Target: a band gap of 2.52 eV, within 0.10 eV, among 12 crystals of space group Pmmn that contain oxygen. Each candidate is calculated in turn with HSE06@PBE in GPAW 26.7.0. The underlying structures come from a prior relaxation with PBEsol.

Known values of the mean atomic mass for the candidates:

\begin{tabular}{lr}
\hline
candidate & mean atomic mass (u) \\
\hline
ZrHfO4 & 55.6 \\
Ca2Mg2OF6 & 23.5 \\
SnPbOF2 & 76.0 \\
CsRbO2 & 62.6 \\
Nb2O5 & 38.0 \\
SnPbCl2O & 82.6 \\
SnPbH2O & 68.8 \\
Hf2SiSnO8 & 52.6 \\
MgZnO2 & 30.4 \\
CaZnO2 & 34.4 \\
Ta2O5 & 63.1 \\
NaTa3O8 & 57.8 \\
\hline
\end{tabular}

The choice is guided by earlier results for crystals of space group Pmmn that contain oxygen: where the mean atomic mass is higher, the band gap is mostly smaller.

The band gap of SnPbOF2, the first candidate, comes out as 2.92 eV. The value is above the target. A candidate with a higher mean atomic mass, SnPbCl2O at 82.6 u, gives 2.57 eV. This lies within tolerance, so this crystal is the one sought.